# Screening crystals that contain aluminium for Young's modulus

The target is a Young's modulus of 377.7 GPa, within 10.0 GPa, among 12 crystals that contain aluminium. Each candidate is calculated in turn with PET-OMat-S, using UPET. Earlier calculations give the formation energy of each candidate, as listed below.

```
candidate            formation energy (eV/atom)
Ti3VAl6Ni2 (P2/m)                        −0.433
TiAl4Co6Mo (I4/mmm)                      −0.447
Al4SbAs2P (Cmmm)                         −0.153
AlGa2Sb2P (I-4m2)                        −0.178
Al4InN5 (R-3m)                           −0.873
Al3Ga3SbP5 (P3m1)                        −0.403
AlMo2B2 (Cmmm)                           −0.463
Al5CuWMo (P4/mmm)                        −0.183
CrAl8W (C2/m)                            −0.112
Al5As4P (R3m)                            −0.505
NbAl10Mo (R-3)                           −0.233
Al4GaIn7N12 (P3m1)                       −0.404
```

In earlier results for crystals that contain aluminium, crystals whose formation energy is higher mostly had a lower Young's modulus. The search follows this rule within the family.

The search opens with AlGa2Sb2P, whose Young's modulus comes out as 80.7 GPa. With the result too low, Al4InN5 is chosen for its lower formation energy of −0.873 eV/atom. It returns 377.7 GPa. The search ends here, since this crystal meets the target of 377.7 GPa.